I want the biaxial strain in the (001) plane that brings the density of V3Ge (Pm-3n) to 7.14 g/cm³, within 0.02 g/cm³, and I find it through r2SCAN calculations in VASP. In this workflow I am limited to the settings -4.5, -3, -1.5 and 0 %.

At -4.5 %, the first calculation yields 7.41 g/cm³.
At this point the result was too high. It is known that stretching a crystal usually lowers its density, so the next run used -3 % and gave 7.28 g/cm³.
The straight line through the last two results crosses the target at about -1.4 %. At the nearest setting, -1.5 %, I get 7.14 g/cm³.
This result is close enough to the target of 7.14 g/cm³, and I end the search after three runs.